We search 11 crystals of space group P-6 that contain phosphorus for a density of 3.316 g/cm³, within 0.300 g/cm³. Each candidate needs its own calculation. These use PBEsol in GPAW. For all candidates, the mean atomic mass is known in advance. It is listed below.

```
candidate    mean atomic mass (u)
Ca3Ag3SbAsP                  74.6
Si3Sn3P8                     49.2
TaNbMoP3                     77.1
TaNbP2                       84.0
TaWMoP3                      92.3
TaVMoP3                      70.1
Hf3Ru3As2P                  113.3
Hf3Ru3BiAsP                 128.2
Ta2VP3                       84.3
TaReMoP3                     92.7
Hf3Ru3BiP2                  123.3
```

For crystals of space group P-6 that contain phosphorus, earlier results link two properties. A higher mean atomic mass mostly comes with a higher density. We pick candidates with this in mind. The first candidate is TaNbMoP3. Its density comes out as 8.498 g/cm³. The result is above the target. The next candidate should have a lower mean atomic mass. We take Si3Sn3P8, whose mean atomic mass is 49.2 u. It gives 3.314 g/cm³. The value agrees with 3.316 g/cm³ within the tolerance. So this crystal is the one we wanted.